# Finding the pressure at which NiAgAsBr (R3m) reaches a target lattice parameter a

For NiAgAsBr (R3m), the aim is to find the pressure at which the lattice parameter a comes to 3.4906 Å, within 0.0080 Å, using PBE calculations in GPAW 26.7.0. Only the settings 0, 1.5, 3, 4.5 and 6 GPa were available for the runs.

The first run, at 0 GPa, gives 3.5791 Å. It is known that pressure usually shortens the lattice parameters. With the present value too high, the next run therefore uses 1.5 GPa, which yields 3.5350 Å. The last two runs, joined by a straight line, place the target at about 3.0 GPa. At 3 GPa, the nearest setting to that, the result is 3.4954 Å. This is within the tolerance, so the search ends here.

Gathered here, in order of execution, are all the runs discussed in the preceding paragraphs.

| pressure (GPa) | a (Å) |
|---|---|
| 0 | 3.5791 |
| 1.5 | 3.5350 |
| 3 | 3.4954 |